This part records a search among 9 crystals of space group I4/mmm for a density of states near the Fermi level of 0.47 states/eV per atom, within 0.02 states/eV per atom. Each candidate was calculated on its own with optB88-vdW in SIESTA. The geometries were relaxed with PBEsol in a separate step before I ran these calculations. Here are the candidates with their mean atomic mass, which I had before the search.

| candidate | mean atomic mass (u) |
|---|---|
| Al6Co | 32 |
| NdRh2Si2 | 81 |
| CoNi2Cu2 | 61 |
| LaYSi | 85 |
| NbAl3 | 43 |
| VIr3 | 157 |
| LaC2 | 54 |
| VPt3 | 159 |
| Ta3NbC4 | 85 |

Among crystals of space group I4/mmm, the earlier calculations mostly pair a higher mean atomic mass with a higher density of states near the Fermi level. I applied this rule only to crystals of space group I4/mmm when choosing the next candidate.

First I calculated LaYSi and got 1.28 states/eV per atom. The value lies above the target, so I went on to Al6Co, whose mean atomic mass is lower (32 u). It gave 0.43 states/eV per atom. The last two results place the target at a mean atomic mass of about 34 u on a straight line. Nearest among the remaining crystals is NbAl3 (43 u), which gave 0.13 states/eV per atom. The result for NbAl3 moved away from the target, against the rule of thumb, so the mean atomic mass is not all that counts here. I carried on with the search regardless. Since the result was too low, the next candidate needed a higher mean atomic mass. I chose NdRh2Si2, with 81 u, and got 0.47 states/eV per atom. With this result within the tolerance, the search is over after four runs, and this is the crystal I was after.